Searching crystals of space group Pm-3m for a given maximum zone-centre phonon frequency without LO shift

A maximum zone-centre phonon frequency without LO shift of 520 cm⁻¹, to within 20 cm⁻¹, is wanted from among 12 crystals of space group Pm-3m. The maximum zone-centre phonon frequency without LO shift is worked out in MACE with MACE-MPA-0, one crystal at a time. From earlier calculations, the candidates have the following values of volume per atom.

```
candidate  volume per atom (Å³)
V3InN4                    10.24
Cr3InN                    12.14
Sc3AlO                    16.99
Ba3SbN                    33.93
Eu3CdO4                   15.79
HfIn3N4                   12.91
Ti3NiSi8                  16.43
La3YN                     28.59
ZnNi3C                    10.59
Zr3HfN4                   12.09
Sr3SbN                    28.25
Ca3SbN                    23.07
```

For crystals of space group Pm-3m, earlier results link a larger volume per atom with a lower maximum zone-centre phonon frequency without LO shift in most cases. That trend steers the choice of candidate.

First candidate: HfIn3N4. It gives 400 cm⁻¹.

Too low. The next candidate should have a smaller volume per atom, so V3InN4 (10.24 Å³) is tried. It gives 552 cm⁻¹.

On a linear estimate the target needs a volume per atom of about 10.80 Å³. Among the remaining candidates, ZnNi3C is closest at 10.59 Å³. Its result is 531 cm⁻¹.

That settles it: ZnNi3C, with 531 cm⁻¹, meets the target.